Let us ask at what shear strain between [110] and [001] the minimum direct gap of Si5Ge6Sn (P-4m2) equals 0.573 eV, allowing a tolerance of 0.004 eV. The answer comes from calculations with GLLB-SC, made in GPAW 26.7.0. Before these calculations were made, the structures were relaxed with PBE, a different method. For this question the available settings are 0, +1.12, +2.25 and +3.38 %, and the answer must be drawn from among them.

At 0 %, the starting point, the result is 0.616 eV. A value that is too high at the very edge of the range leaves only one side to search. Of the settings on that side, +2.25 % comes next. It gives 0.575 eV. The result meets the target of 0.573 eV within the tolerance, which ends the search after two runs.